For ZnPt3 (Cu3Au type), a mean nearest-neighbour distance of 2.754 Å is wanted, with a tolerance of 0.002 Å. The strain along [001] under uniaxial stress is changed from run to run, and the mean nearest-neighbour distance is calculated each time with MACE-MPA-0 in MACE. Calculations can be run only at the following settings: 0, +1, +2 and +3 %.

First, the calculation is run at 0 %, giving 2.777 Å. The first run was made at an end of the range, and the value obtained was too high. Only the settings on one side therefore remain, so +1 % is tried next. It gives 2.766 Å.

The next setting is found with a straight line through the last two runs, which meets the target at about +2.1 %. At +2 %, the nearest setting available, a value of 2.755 Å is obtained. The target is therefore met within the tolerance, and the search ends here after three runs.